Using PBE in VASP 6.6.1, we searched for the biaxial strain in the (0001) plane at which NbN (NiAs type) has a minimum optical phonon frequency of 168.6 cm⁻¹, within 1.0 cm⁻¹. Only -0.8, 0, +0.8 and +1.6 % are available as settings for the runs.

The run at -0.8 % gives 175.5 cm⁻¹. An extreme setting was tried first. It gave a value that was too high, which left settings on one side only. The second run, with +0.8 %, gave 161.2 cm⁻¹. The linear estimate is -0.03 %. The nearest setting we can use is 0 %. It gives 168.6 cm⁻¹. The search stops here, since the result matches 168.6 cm⁻¹ within the tolerance.